Using VASP with PBEsol, we vary the pressure for Al2O3 (R-3c) until its static permittivity comes to 9.74, within 0.06. The setting can take the values 0, 5, 10 and 15 GPa, and runs at intermediate settings are not possible.

At 0 GPa, the first result is 10.19.

Run one was made at the edge of the available settings. Its value was too high, which leaves settings on one side only. Setting 5 GPa comes next and gives 9.75. That meets the target of 9.74 within the tolerance. The search ends after two runs.